Screening crystals of space group P6_3/mmc that contain oxygen for a target volume per atom

The question was which of 15 crystals of space group P6_3/mmc that contain oxygen had a volume per atom of 20.9 Å³, within 0.4 Å³. The volume per atom was calculated for one candidate at a time with PBE in VASP. The candidates are listed below with their known mean atomic mass.

```
candidate  mean atomic mass (u)
Ho2O                      115.3
As3O2                      51.4
Sr2TlO3                    71.3
TlO3                       63.1
MgO3                       18.1
InBiO                     113.3
Mg3O                       22.2
CaO                        28.0
ZnSbO2                     54.8
CdO2                       48.1
PbO                       111.6
TaHO2                      53.5
BaO                        76.7
SrO                        51.8
InCuO                      64.8
```

Earlier results for crystals of space group P6_3/mmc that contain oxygen showed that those with a higher mean atomic mass mostly had a larger volume per atom, and this guided the choice of candidates.

Ho2O was calculated first. Its volume per atom was 22.1 Å³.

A candidate with a lower mean atomic mass was needed because the result was too high. PbO, with 111.6 u, gave 20.8 Å³.

This crystal matched the target of 20.9 Å³, and the search was ended after two runs.